The aim is to identify one of 12 crystals that contain manganese with a formation energy of -0.87 eV/atom, accurate to 0.06 eV/atom, and PBEsol calculations in GPAW 26.7.0 are carried out candidate by candidate. Each candidate's mean atomic mass, known from the outset, is collected in the table that follows.

```
candidate,structure,mean atomic mass (u)
Sr2MnCoO6,P4/mmm,38.5
Mn3Zn12Fe,Im-3m,62.8
Mn3GaCo3Pb,P4mm,77.3
MnFeSn,P6_3/mmc,76.5
Mg2Mn3AlS8,R-3m,35.5
Mn3Fe3Pb2,P-6m2,93.3
MnFeRuBiO6,R3,51.7
MnPbO3,R3c,62.0
MnCoNi2,F-43m,57.8
TiMnIn2Te4,I-42m,105.4
MnCdSb2,P4/nmm,102.7
MnGe3S4,Pmmm,50.1
```

Earlier results for crystals that contain manganese point to a common trend: where the mean atomic mass is higher, the formation energy is mostly higher as well. This relation guided the choice of candidates. The search starts with Mn3Zn12Fe, for which the calculation gives -0.02 eV/atom. The value lies above the target, which points to a candidate whose mean atomic mass is lower. For Mg2Mn3AlS8, with 35.5 u, the result is -0.87 eV/atom. The crystal thus satisfies the requirement, and the search concluded after two runs.